## Screening crystals of space group I-42m for a target minimum direct gap

Among 9 crystals of space group I-42m, we want one with a minimum direct gap of 1.4 eV, accepting a deviation of up to 0.1 eV. The candidates are run one by one with AM05 in VASP. Earlier calculations already give the volume per atom for every candidate. These values are collected here.

| candidate | volume per atom (Å³) |
|---|---|
| LuScAl2O6 | 9.503 |
| LuYAl2O6 | 9.834 |
| LaLuAl2O6 | 10.275 |
| ZnCu2SiTe4 | 26.222 |
| Zn2AlCuS4 | 18.785 |
| Zn2GaCuTe4 | 27.615 |
| Zn2InCuS4 | 20.142 |
| Zn2GaCuS4 | 18.882 |
| Mg2AlCuSe4 | 23.841 |

Earlier results for crystals of space group I-42m show that those with a larger volume per atom mostly have a smaller minimum direct gap. We use this to guide the choice of candidates. The first candidate is LaLuAl2O6, and its minimum direct gap comes out as 3.9 eV. That is too high, so the next candidate should have a larger volume per atom. We chose Mg2AlCuSe4, whose volume per atom is 23.841 Å³, and it gives 1.4 eV. This is within the tolerance, so this crystal is the one sought.